The question is which of 14 films that contain gallium reaches an electron affinity of 4.808 eV, within 0.080 eV. Each candidate is calculated in turn, with PBEsol in Quantum ESPRESSO.

Earlier calculations give the band gap of each candidate. The table lists them.

```
candidate           crystal structure    film  band gap (eV)
GaIn4Sb3As2(11-20)                R3m   8.9 Å          0.781
AlGa3As3P(010)                     Cm   4.0 Å          1.649
Al2Ga3Sb4P(100)                  Imm2   8.5 Å          0.348
GaInAsN(11-20)                   P3m1   3.6 Å          1.393
Al3Ga2As5(11-20)                  R3m   6.0 Å          0.192
ScGaN2(11-20)                    R-3m   6.2 Å          1.089
GaInCu2O4(10-10)                P-3m1   8.2 Å          0.370
GaBSbAs(11-20)                    R3m   3.8 Å          1.058
CaLiGaAs2(11-20)                 P3m1   4.2 Å          1.391
Ga5As4P(11-20)                    R3m   7.9 Å          0.944
GaIn3N4(010)                       Cm   5.2 Å          0.480
GaAuO3(010)                        Cc  18.8 Å          1.339
VGaC2(11-20)                   P6_3mc   4.9 Å          0.352
Ga3InP4(010)                       Cm   9.8 Å          0.914
```

Guide for the search: in earlier results for films that contain gallium, the electron affinity is mostly smaller where the band gap is larger.

Run 1 is for Ga3InP4(010). It gives 4.364 eV. Below the target. Next candidate: GaIn3N4(010), with a smaller band gap of 0.480 eV. Result: 4.824 eV. It meets the target of 4.808 eV within the tolerance. The search stops after two runs.